Biaxial strain in the (10-10) plane as a control parameter for the volume per atom of ZnS (wurtzite)

This section determines which biaxial strain in the (10-10) plane brings the volume per atom of ZnS (wurtzite) to 19.576 Å³ within 0.030 Å³, using Stillinger-Weber in LAMMPS 22 Jul 2025. Calculations are available only at -1, 0, +1 and +2 %.

The first run, at 0 %, gives 19.749 Å³.

So far the value is too high. It is known that stretching a crystal usually gives it more volume. The next run accordingly used -1 % and obtained 19.594 Å³. The result is close enough to 19.576 Å³ to lie within the tolerance, so the search stops here.